# Li2AgCl3 (Immm): adjusting the biaxial strain in the (100) plane to match a given density

The task: find the biaxial strain in the (100) plane at which Li2AgCl3 (Immm) has a density of 3.37 g/cm³, give or take 0.01 g/cm³. Each trial is a PBEsol calculation run in SIESTA 5.4.2. For this exercise, a calculation can be done at 0, +0.8, +1.6 and +2.4 %, but not in between or beyond these values.

We start at 0 %. The result is 3.46 g/cm³. So far the result is too high. Here it helps that stretching a crystal usually lowers its density. Following that, we move to +1.6 %, which gives 3.40 g/cm³. A linear estimate from the last two runs puts the target at roughly +2.40 %. The nearest setting we can use is +2.4 %, which gives 3.37 g/cm³. That is close enough to the target of 3.37 g/cm³, and we can stop.